The search covers 10 crystals of space group R3m, with the aim of finding a band gap of 1.396 eV (tolerance 0.060 eV). Candidates were calculated one after another with TPSS in VASP. The following table lists the known mean atomic mass of each candidate.

| candidate | mean atomic mass (u) |
|---|---|
| GaBSb2 | 81.01 |
| GaInAs2 | 83.60 |
| AlInP2 | 50.94 |
| GeC | 42.32 |
| AlBP2 | 24.93 |
| MgHgTeSe | 107.87 |
| SiPb3 | 162.42 |
| AlBAs2 | 46.91 |
| GaInP2 | 61.62 |
| GaInSb2 | 107.02 |

The choice of candidates relied on earlier results for crystals of space group R3m, in which the band gap is mostly smaller where the mean atomic mass is higher.

The search starts with MgHgTeSe, which gives 0.373 eV. This is below the target, so a crystal with a lower mean atomic mass was chosen next: GeC, whose mean atomic mass is 42.32 u. It gives 1.886 eV. A straight line through the last two results puts the target at a mean atomic mass of about 63.55 u. Of the remaining candidates, GaInP2 (61.62 u) comes nearest and gives 0.707 eV. Connecting the last two results by a straight line gives a mean atomic mass of about 50.34 u for the target. The next candidate, AlInP2 (50.94 u), gives 1.432 eV. With this result within the tolerance, the search is complete. It required four runs.